The task is to find which of 14 crystals that contain aluminium has a Debye temperature of 228.45 K, within 20.00 K. The Debye temperature is calculated for one candidate at a time, with PBE+D3(BJ) in CP2K.

Previous calculations provide the volume per atom of all candidates. The table below lists them.

```
candidate  structure  volume per atom (Å³)
Al2GaInO6         R3                 9.870
AlGaSbAs          Pm                25.985
AlInP2           R3m                22.875
AlInBi2         P3m1                35.229
Al4As3P        P-4m2                22.161
AlInSbAs        Pmm2                28.777
LiAlAg2      Heusler                15.005
GaAlN2         P-4m2                11.002
Al4SbP3        P-43m                22.187
Al4AsP3        P-43m                20.886
InAlSb2         P3m1                32.172
MgAlSe2I        P2/m                27.212
AlIn2As3       I-4m2                26.691
AlP         wurtzite                20.204
```

Among crystals that contain aluminium, a larger volume per atom mostly goes with a lower Debye temperature. The search uses this to pick candidates. The first candidate is AlInP2. Its Debye temperature comes out as 376.22 K. Too high a value calls for a larger volume per atom. The next candidate is AlInSbAs, at 28.777 Å³. The result is 258.70 K. By a straight line through the last two points, the target lies near a volume per atom of 30.296 Å³. Of the candidates left, InAlSb2 is closest, with 32.172 Å³. It yields 228.14 K. This value is close enough to the target. No further crystal is checked.